Which of 12 crystals of space group I-42m has a Debye temperature of 205 K, within 7 K? To answer this, the Debye temperature is calculated for one candidate at a time with PBEsol in VASP. Known values of mean atomic mass for the candidates are as follows.

<table>
<tr><th>candidate</th><th>mean atomic mass (u)</th></tr>
<tr><td>Zn2InCuS4</td><td>55</td></tr>
<tr><td>Cu2HgSiTe4</td><td>108</td></tr>
<tr><td>Ga4SbAs3</td><td>78</td></tr>
<tr><td>NbCu3Se4</td><td>75</td></tr>
<tr><td>NbCu3S4</td><td>51</td></tr>
<tr><td>NbCu3Te4</td><td>99</td></tr>
<tr><td>CdCu2SiSe4</td><td>73</td></tr>
<tr><td>CdAg2SnTe4</td><td>120</td></tr>
<tr><td>Mg2AlAuTe4</td><td>98</td></tr>
<tr><td>Tl2HgSiTe4</td><td>143</td></tr>
<tr><td>Mg2GaAgSe4</td><td>68</td></tr>
<tr><td>AlIn3Sb4</td><td>107</td></tr>
</table>

In earlier results for crystals of space group I-42m, a lower Debye temperature was mostly found where the mean atomic mass was higher. This relation, limited to crystals of space group I-42m, is used to select candidates.

The first calculation, for Zn2InCuS4, yields 319 K. Too high, so the search moves to a higher mean atomic mass. Cu2HgSiTe4, at 108 u, yields 205 K. The crystal sought has therefore been found, after two runs.